We searched for the strain along [001] under uniaxial stress that brought the band gap of LaAlO3 (cubic perovskite) to 3.55 eV, within 0.02 eV, using MS2 calculations performed with VASP. The grid of settings comprised -3, -2, -1 and 0 % only.

The first run, at -3 %, gave 3.31 eV.

Since the result from the extreme setting used first was too low, all remaining candidates lay on one side of it. The run with -2 % followed and yielded 3.43 eV.

According to a linear estimate based on the last two runs, the target lay at about -1.0 %. The next run was therefore made at -1 %, giving 3.56 eV.

The value was within the tolerance, and the search was complete after three runs.